The task is to find the biaxial strain in the (0001) plane that brings the mean nearest-neighbour distance of SiSn (R3m) to 2.5553 Å, within 0.0008 Å. Each run is a PBE calculation in CP2K. Only the settings -1.5, -1, -0.5 and 0 % are open to us.

The starting point is 0 %. There the value is 2.5610 Å. At this point the value is too high. A known fact helps here: stretching a crystal usually moves its atoms apart. It points the search toward -1 %. The value for -1 % is 2.5499 Å. Fitting a straight line to the last two runs gives about -0.51 %. So the next run is at -0.5 %. It gives 2.5555 Å. The result is close enough to 2.5553 Å. The search is complete after three runs.